Locating the biaxial strain in the (110) plane at which AlRu (CsCl type) attains a given density

This section reports on a search for the biaxial strain in the (110) plane at which AlRu (CsCl type) attains a density of 8.317 g/cm³, with a tolerance of 0.020 g/cm³. All runs use LDA in SIESTA 5.4.2. The runs are restricted to -1.5, -0.75, 0, +0.75 and +1.5 %, and no other settings are available.

The initial run was made at +1.5 % and produced 8.054 g/cm³.

Because stretching a crystal usually lowers its density, a value that is too low indicates which side of the range to pursue. The run at +0.75 % was chosen on that basis and yields 8.131 g/cm³.

A straight line through the last two runs reaches the target at about −1.06 %. The nearest available setting is −0.75 %, which gave 8.289 g/cm³.

The direction of the last step was correct, but its size was not sufficient. Proceeding further to −1.5 % gave 8.368 g/cm³.

No setting meets the tolerance. The neighbouring settings −1.5 % and −0.75 % give results on either side of the target of 8.317 g/cm³, but neither lies close enough to it. The closer of the two is −0.75 %, at 8.289 g/cm³. Linear interpolation between the two results places the target at approximately −1.02 %.